# Finding the biaxial strain in the (0001) plane at which BiTe (P-3m1) reaches a target volume per atom

At what biaxial strain in the (0001) plane is the volume per atom of BiTe (P-3m1) 34.345 Å³, to within 0.030 Å³? We find out with PBE+D3(BJ) calculations in VASP. Runs are possible only at 0, +0.8, +1.6 and +2.4 %.

The first try uses +1.6 % and yields 34.122 Å³.

Because stretching a crystal usually gives it more volume, a value that is too low calls for a step toward +2.4 %. That run yields 34.344 Å³. This lies within the tolerance, so the search ends after two runs.